Our target is a density of 3.774 g/cm³ for Si7SnC8 (P3m1), within 0.010 g/cm³. We vary the biaxial strain in the (0001) plane and calculate each setting with r2SCAN in VASP. We restrict the search to -1.6, -0.8, 0, +0.8 and +1.6 %, since the setup allows runs at these settings only.

The first run, at −0.8 %, gives 3.938 g/cm³. The last run leaves the value too high. It is known that stretching a crystal usually lowers its density. Accordingly, the next run takes +0.8 %, giving 3.827 g/cm³. The last two runs define a straight line that meets the target at roughly +1.56 %. We take +1.6 %, the nearest available setting, and obtain 3.772 g/cm³. That meets the tolerance, and the search for 3.774 g/cm³ ends here.